## Selecting from crystals of three elements by formation energy

Which of 12 crystals of three elements has a formation energy within 0.0500 eV/atom of -0.5758 eV/atom? Candidates are calculated one by one with PBE+D3(BJ) in GPAW.

For each candidate, the mean atomic mass is available in advance:

| candidate | structure | mean atomic mass (u) |
|---|---|---|
| WTeS | P-6m2 | 114.50 |
| Nb3Se5S | Cm | 78.40 |
| In2SeS | Pm | 85.17 |
| GaAuSe2 | P-6m2 | 106.16 |
| NbMoS4 | P-3m1 | 52.85 |
| Pt4SnSe10 | C2/m | 112.58 |
| AlGaCl6 | C2 | 38.68 |
| VSn4S10 | C2/m | 56.43 |
| CaSnO2 | P4mm | 47.70 |
| Sb4Te3Se3 | P-1 | 110.68 |
| NbGaTe4 | P2/m | 112.17 |
| W4Te7Se | Pm | 142.29 |

For crystals of three elements, earlier results link a higher mean atomic mass with a higher formation energy in most cases. Candidates are picked on that basis. The first candidate is WTeS, with a formation energy of -0.4500 eV/atom. To bring the value down, GaAuSe2 is calculated next, with a lower mean atomic mass of 106.16 u. It yields 0.0505 eV/atom. The rule of thumb fails for GaAuSe2, whose result lies further from the target. The mean atomic mass is thus not decisive on its own, and further candidates are calculated. To bring the value down, Nb3Se5S is calculated next, with a lower mean atomic mass of 78.40 u. It yields -0.9165 eV/atom. On a linear estimate, the target corresponds to a mean atomic mass of about 88.18 u. Among the candidates not yet tried, In2SeS is closest with 85.17 u. Its result is -0.5437 eV/atom. This is within the tolerance. The search ends after four runs with this crystal.